## The maximum zone-centre phonon frequency without LO shift of Na2NiO2 (Immm) as a function of strain along [100] under uniaxial stress

The question here is which strain along [100] under uniaxial stress gives Na2NiO2 (Immm) a maximum zone-centre phonon frequency without LO shift of 592.85 cm⁻¹, within 0.50 cm⁻¹, and we settled it with PBEsol calculations in the unnamed code. The available runs are restricted to 0, +1, +2 and +3 %, and intermediate settings were not computed.

We started at +2 %, which gives 589.69 cm⁻¹.

The value is below the target, but a single run gives no direction, so we tried 0 % next and obtained 596.15 cm⁻¹.

From a straight line through the two latest points, the target should lie at about +1.0 %. The closest setting, +1 %, gives 592.95 cm⁻¹.

The result falls within the tolerance, so no further runs are needed. In total the search took three runs.